Finding the pressure that gives NbC (rock salt) its target density

We want the pressure at which the density of NbC (rock salt) comes to 7.650 g/cm³, give or take 0.010 g/cm³. Calculations with PET-MAD-S 1.6 in UPET 0.3.1 should tell us. For this study, runs are limited to 0, 1.5, 3 and 6 GPa, with nothing in between.

Starting point: 6 GPa, which gives 7.875 g/cm³.
So far the result is too high. We know that pressure raises the density, so that points to 1.5 GPa as the next setting. It gives 7.704 g/cm³.
From the last two runs, a linear estimate lands at about 0.1 GPa. The closest setting we can use is 0 GPa. Result: 7.647 g/cm³.
Good enough: it is inside the tolerance band around 7.650 g/cm³, so no further runs are needed.